# Search among films that contain cobalt for a specified value of the density of states near the Fermi level

Which of 12 films that contain cobalt has a density of states near the Fermi level of 0.570 states/eV per atom, to within 0.030 states/eV per atom, is determined by calculating one candidate after another with PBE in Quantum ESPRESSO.

The candidates are listed below together with their mean nearest-neighbour distance, taken from earlier calculations.

```
candidate        crystal structure                     film  mean nearest-neighbour distance (Å)
ZrHfCo4Si4(010)               C2/m                    7.5 Å                                 2.34
CoMo2S4(100)                  C2/m                   16.9 Å                                 2.30
Ti2CoNiSi2(100)             Pmn2_1                    5.5 Å                                 2.38
CoCu2(0001)                      –  13 Å, Cu at the surface                                 2.52
HfCoSi(110)           half-Heusler                    6.1 Å                                 2.37
FeCo2Ni2Pd(001)                  –  12 Å, Pd at the surface                                 2.44
YCoC2(010)                    Amm2                   11.3 Å                                 1.81
CoNiSi4(101)                P4/mmm                   12.4 Å                                 2.31
Co2Pd(110)                  I4/mmm                    9.4 Å                                 2.44
Co2NiSi6(100)                 Immm                    7.6 Å                                 2.32
Mn3CoB4(001)                     –   8 Å, Co at the surface                                 1.92
Fe3Co2Pd(100)                 Cmmm                    4.0 Å                                 2.44
```

For films that contain cobalt, a larger mean nearest-neighbour distance has been found in earlier results to go mostly with a higher density of states near the Fermi level, and the selection was guided accordingly. For CoCu2(0001), the first candidate, the density of states near the Fermi level is calculated to be 0.889 states/eV per atom. This result is too high, so a crystal with a smaller mean nearest-neighbour distance is taken next: CoNiSi4(101), with a mean nearest-neighbour distance of 2.31 Å. It gives 0.273 states/eV per atom. A crystal with a larger mean nearest-neighbour distance is required because the result lies below the target. FeCo2Ni2Pd(001), with a mean nearest-neighbour distance of 2.44 Å, is calculated next and gives 1.065 states/eV per atom. Assuming a linear relation between the last two points, the target corresponds to a mean nearest-neighbour distance of roughly 2.36 Å. Among the candidates left, HfCoSi(110) is closest at 2.37 Å, and it yields 0.927 states/eV per atom. A crystal with a smaller mean nearest-neighbour distance is required because the result lies above the target. Co2NiSi6(100), with a mean nearest-neighbour distance of 2.32 Å, is calculated next and gives 0.550 states/eV per atom. This crystal is thus the one sought, and no further candidates were calculated. In total, five runs were made.